## Crystals that contain lanthanum with a given formation energy

For 11 crystals that contain lanthanum, the question is which one has a formation energy of -0.48 eV/atom within 0.10 eV/atom. Runs use r2SCAN with the unnamed plane-wave code, one crystal at a time.

Earlier calculations provide the volume per atom for all candidates, as shown here.

```json
[
  {"candidate": "SrLaNb2O6", "structure": "I-42m", "volume per atom (Å³)": 13.2},
  {"candidate": "LaNbO4", "structure": "C2/m", "volume per atom (Å³)": 16.8},
  {"candidate": "LaAl3Ag", "structure": "I4mm", "volume per atom (Å³)": 21.1},
  {"candidate": "Cs3LaLu2S6", "structure": "C2/m", "volume per atom (Å³)": 29.5},
  {"candidate": "La2TiRuO6", "structure": "P4/mmm", "volume per atom (Å³)": 12.3},
  {"candidate": "LaCd2", "structure": "P6/mmm", "volume per atom (Å³)": 26.8},
  {"candidate": "LaPd2As2", "structure": "I4/mmm", "volume per atom (Å³)": 19.6},
  {"candidate": "La4InGe4Sn", "structure": "P4/m", "volume per atom (Å³)": 26.6},
  {"candidate": "La2MoO2", "structure": "I4/mmm", "volume per atom (Å³)": 22.9},
  {"candidate": "LaGa2BiO6", "structure": "P-3m1", "volume per atom (Å³)": 13.8},
  {"candidate": "LaYAl2O6", "structure": "P-3m1", "volume per atom (Å³)": 12.6}
]
```

Earlier results for crystals that contain lanthanum show that those with a larger volume per atom mostly have a higher formation energy. This trend guides the choice of candidates, and it applies only to crystals that contain lanthanum.

1. A first calculation for LaNbO4 yields -3.27 eV/atom.
2. Too low: the search moves to a larger volume per atom, choosing LaCd2 (26.8 Å³). The result is -0.42 eV/atom.

This crystal is the one sought, and the search ends after two runs.